### Setting the volume per atom of SiGe (zinc blende) by adjustment of share of Ge replaced by C

For SiGe (zinc blende), the share of Ge replaced by C is varied until the calculated volume per atom equals 14.61 Å³ within 0.60 Å³. All runs use PBEsol in GPAW. Only the following settings can be evaluated: 0, 25, 50, 75 and 100 %.

An initial run is made at 25 % and gives 18.09 Å³.

With the value too high and only one run available, the correct direction is unknown. A run at 0 % gives 21.45 Å³.

The linear estimate based on the last two runs is approximately 51 %. The closest setting that can be used is 50 %, and it yields 15.00 Å³.

This is within the tolerance of the target, and the search ends.